Which of 15 crystals that contain boron has a minimum direct gap of 1.17 eV, within 0.10 eV? We calculate the minimum direct gap with PBE in Quantum ESPRESSO, one candidate at a time. Earlier calculations give the formation energy of each candidate:

| candidate | structure | formation energy (eV/atom) |
|---|---|---|
| Al5BP6 | Cm | −0.4733 |
| YBO3 | R-3c | −2.2380 |
| GaInBN3 | Cm | −0.1047 |
| Al4Ga3BN8 | Pm | −0.8788 |
| BAs | wurtzite | −0.0002 |
| AlBN2 | P-4m2 | −0.9487 |
| Ga2In3BN6 | Cm | −0.0657 |
| Na7AgB4O10 | P1 | −1.9363 |
| B2SbAs | P-4m2 | 0.2417 |
| B4P3N | P-43m | −0.2796 |
| Al3B3PN5 | P3m1 | −0.8064 |
| AgBS2 | R3m | 0.0389 |
| Al3BN4 | P-43m | −1.1248 |
| Al2GaBAs4 | Pm | −0.1976 |
| Y2In3BP6 | Cm | −0.3835 |

Earlier results for crystals that contain boron show a trend: as the formation energy grows, the minimum direct gap mostly falls. This trend steers the choice of the next candidate.

The first calculation treats Ga2In3BN6 and yields 0.39 eV. That is too low, so the next candidate has a lower formation energy: Al5BP6, at −0.4733 eV/atom. It gives 1.21 eV. The result matches the target of 1.17 eV within the tolerance. This is the crystal the search looks for.